At which biaxial strain in the (001) plane does the volume per atom of ZnS (zinc blende) reach 19.82 Å³, within 0.01 Å³? We answer this with calculations using Stillinger-Weber in LAMMPS 22 Jul 2025. Runs are available at -1, -0.5, 0, +0.5 and +1 % and at no other settings.

Our starting point is -0.5 %, which gives 19.68 Å³. The value so far is too low. We know that stretching a crystal usually gives it more volume, so the next setting to try is 0 %. It gives 19.75 Å³. The straight line through our last two points crosses the target near +0.50 %. Running at +0.5 %, the closest setting, gives 19.82 Å³. That is within the tolerance, and no further runs are needed.